## Biaxial strain in the (010) plane needed for a chosen volume per atom in Ga3Sb2P (Imm2)

Which biaxial strain in the (010) plane brings the volume per atom of Ga3Sb2P (Imm2) to 25.2 Å³ within 0.1 Å³? Runs with WC in GPAW 26.7.0 answer this. We can only run the calculations at -3.6, -2.4, -1.2 and 0 %.

We start at 0 %. The result is 25.6 Å³. So far the result is too high. We know that stretching a crystal usually gives it more volume. This points to -2.4 %, which gives 24.8 Å³. The linear estimate is about -1.2 %. We use -1.2 %, the nearest setting, and obtain 25.2 Å³. This lies within the tolerance of the target. The search took three runs.